Searching crystals that contain aluminium for a target minimum direct gap

We look for a minimum direct gap of 2.86 eV, within 0.10 eV, among 11 crystals that contain aluminium. Each candidate is calculated in turn with r2SCAN in GPAW. These values rest on structures relaxed earlier with PBE.

Each candidate's mean atomic mass is known beforehand:

| candidate | mean atomic mass (u) |
|---|---|
| ScAlGa2N4 (P3m1) | 33.43 |
| GaAlN2 (P-4m2) | 31.18 |
| YAlO3 (cubic perovskite) | 32.78 |
| YScAl2O6 (P-3m1) | 28.38 |
| AlGa4P5 (I-4) | 46.07 |
| Al3GaO6 (Cm) | 24.67 |
| Al3Ga2As3P2 (Imm2) | 50.71 |
| AlInP2 (R3m) | 50.94 |
| AlGaIn2O6 (P-6m2) | 42.23 |
| AlInAs2 (R3m) | 72.91 |
| AlGa3Sb3P (Cm) | 79.05 |

For crystals that contain aluminium, earlier results suggest that mean atomic mass and minimum direct gap move in opposite directions: a higher mean atomic mass usually means a smaller minimum direct gap. This is how the candidates are chosen.

1. The search begins with Al3Ga2As3P2, whose minimum direct gap is 1.71 eV.
2. Below the target. Next is ScAlGa2N4, with a mean atomic mass of 33.43 u, which is lower. The calculation gives 2.90 eV.

This crystal is the one that was looked for, so the search stops here.